**Candidate search for a specified linear thermal expansion coefficient at 300 K among crystals of space group P6_3/mmc**

Among 13 crystals of space group P6_3/mmc, a crystal with a linear thermal expansion coefficient at 300 K of 20.0 ×10⁻⁶/K, within 0.7 ×10⁻⁶/K, was sought. Candidates were calculated one after another using PET-OMAD-S in UPET 0.3.1. Values of bulk modulus for each candidate, taken from earlier calculations, were as follows.

```
candidate  bulk modulus (GPa)
SrMg2                    24.4
Li3P                     39.8
InAuO2                  132.2
Na3As                    22.5
KNbS2                    74.7
Nb2BAs                  180.9
GaAgO2                  147.6
GaAuO2                  166.6
BaAgSb                   40.8
InAgO2                  120.5
CaSe                     38.6
ZrOs2                   263.1
GaCuO2                  162.4
```

For crystals of space group P6_3/mmc, earlier results indicated that linear thermal expansion coefficient at 300 K mostly fell as bulk modulus rose, with a higher bulk modulus giving a smaller linear thermal expansion coefficient at 300 K. Candidates were chosen accordingly.

GaCuO2 was calculated first and gave 7.2 ×10⁻⁶/K. Since the last result fell short of the target, BaAgSb was tried next, as its bulk modulus of 40.8 GPa was lower. It gave 20.4 ×10⁻⁶/K. This crystal was within the tolerance of the target, and the search ended after two runs.